The question is which of 11 crystals that contain strontium has a formation energy of -1.8637 eV/atom, within 0.0600 eV/atom. The formation energy is calculated for one candidate at a time with MS1 in VASP 6.6.1.

The volume per atom of each candidate is known from earlier calculations and is listed below.

```
candidate,structure,volume per atom (Å³)
SrGa2Pt3,P6/mmm,18.094
BaSrSb2O6,Cm,15.018
BaSrZn2O4,Amm2,14.947
Sr3SiO,Imma,26.064
SrAg2Te2,P-3m1,29.102
BaSrBi2O6,Cm,16.386
SrZnO2,Cmcm,14.102
SrGa2Au3,P6/mmm,20.212
SrGa2Ag3,P6/mmm,20.617
SrAg2Se2,P-3m1,24.931
SrAg2S2,P-3m1,22.543
```

Earlier results for crystals that contain strontium show that those with a larger volume per atom mostly have a higher formation energy. This guides the choice of candidates.

For SrGa2Ag3, the first candidate, the result is -0.3085 eV/atom.

This is above the target, so a crystal with a smaller volume per atom is taken next. The choice is SrZnO2, whose volume per atom is 14.102 Å³, and it gives -2.1435 eV/atom.

A linear estimate through the last two points indicates a volume per atom of about 15.095 Å³ for the target. The remaining candidate nearest to this is BaSrSb2O6, at 15.018 Å³, which gives -2.1208 eV/atom.

As the value is too low, a candidate with a larger volume per atom is selected, namely SrGa2Pt3, with 18.094 Å³. Its result is -0.9269 eV/atom.

A straight line through the last two results puts the target at a volume per atom of about 15.680 Å³. Of the remaining candidates, BaSrBi2O6 comes closest (16.386 Å³), and it gives -1.8805 eV/atom.

With this result inside the tolerance, the search identifies this crystal as the one sought.